The question is at which strain along [100] under uniaxial stress the volume per atom of Sc6AlInN8 (Pmmm) reaches 11.50 Å³, within 0.01 Å³. I answered it with PBE calculations in VASP. The calculations can only be done at -1.5, -0.75, 0, +0.75 and +1.5 %. Any answer has to come from that set.

The first setting tried is 0 %, which gives 11.40 Å³. The current value is too low, and stretching a crystal usually gives it more volume. That makes +1.5 % the sensible next step. It gave 11.50 Å³. Good enough, as it's inside the tolerance, and the search ends there.